Which of 12 crystals of space group P4/mmm that contain sulfur has a density of states near the Fermi level of 1.00 states/eV per atom, within 0.03 states/eV per atom? This is answered by calculating the density of states near the Fermi level of one candidate at a time, with PBE in the unnamed plane-wave code.

The table below lists the mean atomic mass of each candidate, which was known before the search began.

| candidate | mean atomic mass (u) |
|---|---|
| BeHgS2 | 68 |
| Na4Cd2CS2 | 44 |
| Na4Ca2CS2 | 28 |
| ZnHgS2 | 83 |
| KGdRu2S6 | 59 |
| WMoS6 | 59 |
| Rb4Cd2CS2 | 71 |
| CdHgS2 | 94 |
| Li4Cd2CS2 | 37 |
| Na4Zn2CS2 | 33 |
| MgZn3Sb2S | 71 |
| Ba2MnHgS4 | 82 |

Among crystals of space group P4/mmm that contain sulfur, earlier results suggest that the density of states near the Fermi level mostly falls as the mean atomic mass rises. The search uses this to choose the next candidate. The search begins with Rb4Cd2CS2, which gives 0.68 states/eV per atom. Too low, so the next choice is Na4Cd2CS2, whose mean atomic mass is lower (44 u). The result is 0.40 states/eV per atom. Na4Cd2CS2 did not follow the rule of thumb: its result lies further from the target. The mean atomic mass is therefore not all that matters. The search goes on. To bring the result up, the search picks a crystal with a lower mean atomic mass: Na4Ca2CS2 (28 u). It gives 0.98 states/eV per atom. With this result the search is complete. It took three runs in total.